Finding the pressure that gives Al4GaAsP4 (R3m) a wanted lattice parameter a

For Al4GaAsP4 (R3m), we look for the pressure that brings the lattice parameter a to 3.7943 Å, within 0.0050 Å. Each setting is calculated with r2SCAN, using the unnamed code. The available settings are 0, 2, 4, 6 and 8 GPa. Runs at other values are not possible.

The first run, at 0 GPa, gives 3.8984 Å.
So far the result is too high. From physics we know that pressure usually shortens the lattice parameters. Following that, the next run is at 4 GPa, which gives 3.8438 Å.
Drawing a straight line through the last two points puts the target near 7.6 GPa. We run at 8 GPa, the closest setting, and get 3.7977 Å.
This is within the tolerance, so the search stops here.